**Data on GeO2 (rutile): minimum direct gap versus biaxial strain in the (001) plane**

The aim here is to find the biaxial strain in the (001) plane at which the minimum direct gap of GeO2 (rutile) reaches 3.719 eV within 0.020 eV, using G0W0@PBE calculations in VASP. The calculations start from structures that had already been relaxed with PBEsol. Runs are available at -1.6, -0.8, 0, +0.8 and +1.6 % and at no other settings, which means the setting in question can only be one of these.

The initial run is made at -1.6 % and gives 3.844 eV. The first run sat at one end of the available settings, and its value came out too high. That left settings on one side only, so the search moved to 0 %, which gave 3.613 eV. From a straight line through the last two runs, the target should be reached at about -0.73 %. The next run is therefore made at -0.8 %, the nearest setting available, and gives 3.724 eV. With 3.724 eV at -0.8 %, the target of 3.719 eV is met, after three runs in total.

The table below lists every run described above, in the order in which it was carried out.

| strain (%) | minimum direct gap (eV) |
|---|---|
| -1.6 | 3.844 |
| 0 | 3.613 |
| -0.8 | 3.724 |